# Going through crystals that contain selenium for one with the wanted minimum direct gap

Goal: find which of 10 crystals that contain selenium has a minimum direct gap of 2.420 eV, within 0.080 eV. We calculate the minimum direct gap one candidate at a time with HSE06 in VASP 6.6.1. All geometries had been relaxed with r2SCAN before this step. Here is the mean atomic mass for every candidate, known before the search:

\begin{tabular}{lr}
\hline
candidate & mean atomic mass (u) \\
\hline
GaInSe2 (R3m) & 85.62 \\
Sc2Sn2Se5 (Cm) & 80.24 \\
MgCd2SeS2 (Imm2) & 65.37 \\
Mg2Zn2CdSe5 (I-4m2) & 68.66 \\
Ba4Y2ScAlSe10 (Cm) & 88.27 \\
Pb8SeS7 (P2/m) & 122.56 \\
In2Se2S (Imm2) & 83.93 \\
AgSbSe (Pnma) & 102.87 \\
LaCuSe2 (R-3m) & 90.10 \\
Zn3HgTe2Se2 (P3m1) & 101.23 \\
\hline
\end{tabular}

Earlier work on crystals that contain selenium suggests a rule of thumb: where the mean atomic mass is higher, the minimum direct gap is mostly smaller. We follow it here.

Sc2Sn2Se5 goes first and gives 1.752 eV. Too low, so we chose Mg2Zn2CdSe5, with a lower mean atomic mass of 68.66 u. It gives 2.465 eV. That matches 2.420 eV within the tolerance, so this is our crystal.